The target is a volume per atom of 10.67 Å³, within 0.50 Å³. The candidates are 9 crystals that contain sodium. One candidate at a time is calculated with LDA in SIESTA 5.4.2. The mean atomic mass of each candidate is already known. The table lists it.

\begin{tabular}{lrr}
\hline
candidate & structure & mean atomic mass (u) \\
\hline
NaAlO2 & R-3m & 20.49 \\
NaInSe2 & R-3m & 73.94 \\
NaMgF3 & Cmcm & 20.86 \\
NaCuS & P4/nmm & 39.53 \\
NaBiO2 & P6\_3/mmc & 65.99 \\
Na3Li5O4 & P-43m & 13.97 \\
NaTaO2 & P6\_3/mmc & 58.98 \\
NaTaN2 & R-3m & 57.99 \\
Na2Li2TeSe & R3m & 44.41 \\
\hline
\end{tabular}

For crystals that contain sodium, the mean atomic mass and the volume per atom tend to rise together. A higher mean atomic mass usually means a larger volume per atom. The search uses this pattern. The search starts with Na3Li5O4. The result is 10.11 Å³. This is below the target. The next candidate should have a higher mean atomic mass. The choice is NaAlO2 (20.49 u), which gives 9.12 Å³. The step to NaAlO2 went the wrong way. The rule of thumb does not always hold. The mean atomic mass is one factor among others. A result that is too low calls for a higher mean atomic mass. The candidate NaMgF3 has 20.86 u. It yields 10.44 Å³. This result meets the target of 10.67 Å³. The search ends with this crystal.